**Determination of the biaxial strain in the (100) plane at which Si5GeN8 (Pm) attains a prescribed mean nearest-neighbour distance**

The biaxial strain in the (100) plane at which the mean nearest-neighbour distance of Si5GeN8 (Pm) attains 1.7158 Å, to within 0.0010 Å, is to be determined. For this purpose, calculations are carried out with PBEsol using the unnamed plane-wave code. The settings open to calculation are restricted to -3.6, -2.4, -1.2 and 0 %.

A value of 1.7415 Å results from the first run, at 0 %. Because the current result is too high and stretching a crystal usually moves its atoms apart, the search proceeds to -2.4 %. The value found there is 1.7250 Å. If the last two runs are joined by a straight line, the target is reached at about -3.7 %. The nearest setting that can be used is -3.6 %, where the value is 1.7162 Å. With this result the target of 1.7158 Å is reached within the tolerance, and the search is ended.